The aim is to determine the strain along [1-100] under uniaxial stress at which the mean nearest-neighbour distance of Ti3Co3SiGe2 (P-6) reaches 2.4052 Å to within 0.0004 Å. The question is addressed through calculations with PBEsol in Quantum ESPRESSO 7.5. Runs were possible at 0, +1.2, +2.4 and +3.6 % only, and the discussion below is confined to these settings.

The search begins at 0 %, where the result is 2.3963 Å. At +1.2 %, the calculation gives 2.3992 Å. This setting was selected because the preceding value was too low and because stretching a crystal usually moves its atoms apart. The straight line defined by the last two results crosses the target at roughly +3.7 %. The run at +3.6 %, the nearest setting, gives 2.4052 Å. As this value is within the tolerance of the target, the search is concluded, having required three runs in total.